Setting the film height of SrHfTe6 (single layer) through the biaxial strain in its plane

Here is the question. At which biaxial strain in its plane does the film height of SrHfTe6 (single layer) reach 8.975 Å, within 0.030 Å? We answer it with PBEsol calculations in GPAW. Nothing between the listed points is computed. The available settings are 0, +1, +2 and +4 %.

At 0 %, the first run gives 9.140 Å. With the extreme setting yielding an excessive value in the first run, the remaining candidates all lie on a single side. The subsequent calculation at +1 % returns 9.086 Å. Draw a straight line through the last two runs. It hits the target at about +3.1 %. The nearest setting we can use is +4 %, and it gives 8.901 Å. Use the last two points for a linear estimate. That gives about +2.8 %. The available setting nearest to it is +2 %, with 9.026 Å. The target 8.975 Å is between two neighbouring settings, +2 % and +4 %. Each result is outside the tolerance. The closer of the two is +2 %, which gives 9.026 Å. If we connect the two results with a straight line, it reaches the target at about +2.8 %.